The aim is to identify, among 10 cadmium-doped crystals, one whose maximum gap near the Fermi level equals 4.3 eV within 0.2 eV. Each candidate is calculated separately in the unnamed plane-wave code using r2SCAN+rVV10. Earlier calculations provide the change in volume per atom for every candidate, as given in the following table.

| candidate | crystal structure | defect | change in volume (%) |
|---|---|---|---|
| Mg2ZnSe2S | Cmc2_1 | Cd-doped, cell of 48 atoms | 1.03 |
| Mg3Zn2O5 | I4/mmm | Cd-doped, cell of 50 atoms | 1.71 |
| Si2N2O | Cmc2_1 | Cd-doped, cell of 40 atoms | 2.27 |
| Cu2ZnSnSe4 | I-4 | Cd-doped, cell of 32 atoms | -0.37 |
| YCuO2 | R-3m | Cd-doped, cell of 28 atoms | 0.99 |
| Ga6P5N | Cm | Cd-doped, cell of 36 atoms | 1.13 |
| MoO3 | P2_1/m | Cd-doped, cell of 32 atoms | 0.81 |
| YAlO3 | Pnma | Cd-doped, cell of 40 atoms | 4.19 |
| AlGa5N6 | P3m1 | Cd-doped, cell of 48 atoms | 1.45 |
| SnSe2 | CdI2 type | Cd-doped, cell of 27 atoms | -1.93 |

Among cadmium-doped crystals, earlier results indicate that a larger change in volume per atom mostly goes with a larger maximum gap near the Fermi level. The choice of candidates follows this trend.

For the first candidate, Cd-doped AlGa5N6, the calculation yields 2.2 eV.

This lies below the target. With its larger change in volume per atom of 4.19 %, Cd-doped YAlO3 is calculated next and gives 5.6 eV.

Too high, so Cd-doped Si2N2O is tried next, with a smaller change in volume per atom of 2.27 %. Its result is 4.3 eV.

This lies within the tolerance around the target of 4.3 eV, so this crystal is the one sought. The search required three runs.